**Crystals that contain iron with a given formation energy**

For 10 crystals that contain iron, the question is which one has a formation energy of -2.1720 eV/atom within 0.0900 eV/atom. Runs use PBEsol with Quantum ESPRESSO, one crystal at a time. Each candidate with its known mean atomic mass:

```
candidate,structure,mean atomic mass (u)
Ba2CaFeO4,Pmmm,54.32
MnFeRh2,P4/mmm,79.15
Cr2FeS4,spinel,41.15
Mn2FeCo,Immm,56.16
TiFeO3,Pnma,30.34
GaFe2O4,spinel,35.06
Ba2NbFeO6,P4/mmm,51.94
FeCoNiCu,Pmm2,59.25
GaFe2Co3,P4/mmm,59.70
FeWN2,P6_3/mmc,66.92
```

The candidates are crystals that contain iron. Earlier results for crystals that contain iron indicate that a higher mean atomic mass mostly comes with a higher formation energy, and this guides which candidate is tried.

1. Starting with GaFe2Co3, the calculated formation energy is -0.1332 eV/atom.
2. The result exceeds the target. Next is TiFeO3, whose mean atomic mass is lower at 30.34 u, and it gives -2.2007 eV/atom.

The value lies within the tolerance, so this crystal is the answer to the search.